This section concerns the share of Ni replaced by Co needed for the density of states near the Fermi level of LaZnNi4 (P-6m2) to reach 1.10 states/eV per atom, within a tolerance of 0.02 states/eV per atom. I ran optB88-vdW calculations in VASP 6.6.1 at successive settings. The crystal structures were relaxed beforehand with PBEsol. Calculations can be carried out only at the following settings: 12.5, 50, 75 and 100 %.

My first run used 100 % and gave a value of 1.23 states/eV per atom.

Starting from an extreme setting gave a value that was too high. With every remaining setting on one side, 75 % was tried next, and the result was 1.09 states/eV per atom.

This lies within the tolerance around the target of 1.10 states/eV per atom, so I ended the search after two runs.